Problem: which of 13 crystals of two elements has a volume per atom of 31.8 Å³, within 0.8 Å³? The volume per atom is calculated with SCAN in VASP, one candidate at a time.

For each candidate, the mean atomic mass is already available:

| candidate | mean atomic mass (u) |
|---|---|
| Si7Sn (P3m1) | 39 |
| Sc2O3 (Pbcn) | 28 |
| CdTe (rock salt) | 120 |
| GePb (P-3m1) | 140 |
| Ge5Pb (P2_1) | 95 |
| NbV (CsCl type) | 72 |
| Ni3Pt (Cu3Au type) | 93 |
| CsBr (rock salt) | 106 |
| AgBr (rock salt) | 94 |
| SiO2 (P6_222) | 20 |
| GaPb3 (P6_3/mmc) | 173 |
| Al4C3 (R-3m) | 21 |
| MgAu (P4/nmm) | 111 |

For crystals of two elements, earlier results indicate that the volume per atom is mostly larger where the mean atomic mass is higher. The choice of candidates follows this trend. The first candidate is Al4C3. Its volume per atom comes out at 11.4 Å³. The last result is too low, so the next candidate has a higher mean atomic mass: MgAu, with 111 u. It gives 17.9 Å³. Too low. Next is a crystal with a higher mean atomic mass, namely GePb (140 u), which gives 31.7 Å³. This crystal meets the target 31.8 Å³ within the tolerance, so it is the one sought. The search ends after three runs.